Among 8 crystals of three elements, the search looks for a minimum direct gap of 1.134 eV, allowing 0.070 eV. Each candidate is calculated separately with PBE+D3 in SIESTA. The geometries had been relaxed with PBEsol before the present calculations.

The following table gives the mean atomic mass of each candidate, known before the search.

| candidate | mean atomic mass (u) |
|---|---|
| Cd2HgF6 (Immm) | 59.93 |
| MgZnO2 (P3m1) | 30.42 |
| LaAlO3 (R-3c) | 42.78 |
| Mg5SeS4 (R3m) | 32.87 |
| SiPbC2 (R3m) | 64.83 |
| Ga5SbAs4 (Imm2) | 77.01 |
| Al3AsP2 (P3m1) | 36.30 |
| AlGa2P3 (I-4m2) | 43.23 |

For crystals of three elements, earlier results link a higher mean atomic mass to a smaller minimum direct gap in most cases. Candidates are chosen with this in mind. The calculation for Cd2HgF6 comes first and yields 2.250 eV. This is too high, so the next candidate has a higher mean atomic mass: Ga5SbAs4, with 77.01 u. It gives 0.237 eV. The last two results define a straight line that reaches the target at a mean atomic mass of about 69.40 u. The next candidate, SiPbC2 (64.83 u), gives 1.152 eV. The search ends with this crystal.